The target is a band gap of 1.3 eV, within 0.1 eV, among 10 crystals of space group R3m. Calculations with PW91 in Elk were done for one candidate at a time. Prior to the calculations reported here, each structure was relaxed with PBE.

Below is a table of the candidates with their mean atomic mass, which is already known.

```
candidate,mean atomic mass (u)
InBSbAs,80.6
TaNbV3Mn,80.3
Hf3TaNbMn,144.0
GaInSbAs,95.3
AlSbP2,52.7
AlInP2,50.9
GaCuS2,49.3
GeSe,75.8
GeTe,100.1
LiGaS2,35.2
```

Earlier results for crystals of space group R3m show that those with a higher mean atomic mass mostly have a smaller band gap, and this was used to guide the choice of candidates.

First, GaCuS2 was calculated, and the result is 0.2 eV. As this is too low, a crystal with a lower mean atomic mass was needed, and LiGaS2, at 35.2 u, gives 1.3 eV. This is within the tolerance, so this crystal is the one that was being looked for.